Question for this entry: which of the 10 crystals that contain manganese reaches a maximum atomic spin moment of 4.03 μB (within 0.04 μB)? Each candidate gets its own PBE calculation in Quantum ESPRESSO.

Earlier calculations give the following volumes per atom for the candidates:

| candidate | structure | volume per atom (Å³) |
|---|---|---|
| MnNi2 | I4/mmm | 11.763 |
| SrMnO3 | P6_3/mmc | 12.771 |
| Sr2MnFeO6 | Fm-3m | 11.478 |
| Li2V3MnO8 | P6_3mc | 10.015 |
| CaMn2Pb2 | I4/mmm | 25.513 |
| MnZnTe2 | P-3m1 | 24.308 |
| MnCoNi2 | F-43m | 11.547 |
| Mn2Ag3Pd3 | I4mm | 16.080 |
| MnFePd5Pt | Pmmm | 14.882 |
| MnO | P4_2/mmc | 11.586 |

Previous results for crystals that contain manganese link a larger volume per atom with a larger maximum atomic spin moment in most cases, and I choose the next candidate with that in mind. The first candidate is Sr2MnFeO6, and its maximum atomic spin moment comes out as 2.90 μB. That falls short, so I went to a larger volume per atom with MnZnTe2 (24.308 Å³): 4.25 μB. That is too high, so next is a crystal with a smaller volume per atom: MnFePd5Pt, at 14.882 Å³. It gives 3.90 μB. That is too low, so next is a crystal with a larger volume per atom: Mn2Ag3Pd3, at 16.080 Å³. It gives 4.01 μB. Good enough: this crystal meets the target, and it took four runs.